# Exercise: screening films with (100) faces by ionisation energy

Among 12 films with (100) faces, one with an ionisation energy of 4.371 eV, within 0.080 eV, is to be found. Candidates are calculated one by one with PBEsol in GPAW 26.7.0. Before the search, we gather the band gap of each candidate from earlier calculations into a table.

```
candidate        crystal structure             film  band gap (eV)
AgAuTe(100)                   Cmcm            6.6 Å           0.76
Al5As2P3(100)                 Imm2            7.9 Å           1.23
Sr4As2O(100)                I4/mmm            9.6 Å           0.52
Hf3SiO8(100)                  Cmmm            9.9 Å           1.77
ZnTl2GeSe4(100)              I-42m           11.9 Å           0.56
MgSiO3(100)                   C2/m           12.3 Å           4.57
Ag2Se(100)                    Cmcm            6.9 Å           1.11
AlGaInSb3(100)                Imm2            4.4 Å           0.92
Hf4P4C(100)                 I4/mmm            4.5 Å           0.60
Si4GeC(100)                   Imm2            3.6 Å           0.21
Ge5Sn(100)                   I-4m2  6.2 Å, H-capped           0.85
BaSeO3(100)                 P2_1/m            8.9 Å           3.95
```

We can be guided by a trend seen before in films with (100) faces: those with a larger band gap mostly have a higher ionisation energy.

We start with ZnTl2GeSe4(100). The calculation gives 5.477 eV. Since the value is too high, we look for a smaller band gap. Si4GeC(100), at 0.21 eV, gives 4.383 eV. This crystal meets the requirement, and we stop here after two runs.